**A search of crystals of four elements for a specified effective electron mass**

We screen 11 crystals of four elements for an effective electron mass of 0.65 mₑ, allowing 0.04 mₑ, with sequential r2SCAN+D3(BJ) calculations in VASP 6.6.1. For each candidate, the band gap is known from earlier calculations, as the following table shows.

```json
[
  {"candidate": "As2PH5O10 (P-1)", "band gap (eV)": 4.516},
  {"candidate": "Na2La2BiCl5 (I4/mmm)", "band gap (eV)": 0.303},
  {"candidate": "Ga3In3Se4S2 (Cm)", "band gap (eV)": 1.174},
  {"candidate": "MnH4S2Cl2 (C2/m)", "band gap (eV)": 2.541},
  {"candidate": "GaIn2As2P (I-4m2)", "band gap (eV)": 0.588},
  {"candidate": "NbSeSBr2 (C2/m)", "band gap (eV)": 1.213},
  {"candidate": "HfSn2SeS5 (Cm)", "band gap (eV)": 0.975},
  {"candidate": "ScSbTeSe2 (R3m)", "band gap (eV)": 0.887},
  {"candidate": "WMo3Te2S6 (Imm2)", "band gap (eV)": 0.421},
  {"candidate": "BiSbTe2Se (Pm)", "band gap (eV)": 0.389},
  {"candidate": "Ga4In4Se7S (Pm)", "band gap (eV)": 0.945}
]
```

For crystals of four elements, a larger band gap mostly goes with a larger effective electron mass in earlier results. We use this trend to choose the next candidate. The search begins with WMo3Te2S6, which yields 0.51 mₑ. Since the result is too low, the next candidate has a larger band gap. ScSbTeSe2 (0.887 eV) gives 0.66 mₑ. The crystal thus meets the target of 0.65 mₑ, and no further candidate is needed.